Which of 12 oxygen vacancies has a defect formation energy of 6.305 eV, within 0.100 eV? The defect formation energy is calculated for one candidate at a time with MACE-MPA-0 in MACE. For each candidate, the maximum shift of a host atom from earlier calculations is as follows.

```
candidate   crystal structure                                               defect  max. shift of a host atom (Å)
Li2CdGeO4              C222_1           O vacancy (next to 1 Ge), cell of 31 atoms                          0.529
Zr4O                    Pm-3m                          O vacancy, cell of 39 atoms                          0.012
HfTi3O8                  C2/m            O vacancy (site 3 of 3), cell of 35 atoms                          0.314
Ga3InO6                    Cm            O vacancy (site 3 of 6), cell of 29 atoms                          0.292
Ba2HfTiO6                Amm2  O vacancy (next to 1 Hf and 1 Ti), cell of 29 atoms                          0.116
CaCdBi4O12                 Pm            O vacancy (site 2 of 8), cell of 35 atoms                          0.361
ScTaO4                 I4_1md  O vacancy (next to 2 Sc and 1 Ta), cell of 35 atoms                          0.297
Ba3ZrTi2O9              P-3m1           O vacancy (next to 2 Ti), cell of 29 atoms                          0.190
Al2H2SO3                    –     O vacancy (site 3 of 3), sheet, cell of 31 atoms                          1.031
Mg5ZnO6                    Cm            O vacancy (site 2 of 6), cell of 35 atoms                          0.066
La2SeO2                 P-3m1                          O vacancy, cell of 29 atoms                          0.173
Mg2Zn2CdO5                R3m            O vacancy (site 3 of 5), cell of 29 atoms                          0.331
```

In earlier results for oxygen vacancies, those with a larger maximum shift of a host atom mostly showed a lower defect formation energy. Candidates are chosen with this in mind.

1. Calculation begins with the O vacancy in Li2CdGeO4, whose defect formation energy is 3.828 eV.
2. To raise the result, the O vacancy in Ba2HfTiO6, with a smaller maximum shift of a host atom of 0.116 Å, is calculated next: 5.818 eV.
3. A straight line through the last two results puts the target at a maximum shift of a host atom of about 0.015 Å. Of those left, the O vacancy in Zr4O comes nearest (0.012 Å) and gives 6.212 eV.

The search ends here, as this crystal fulfils the requirement.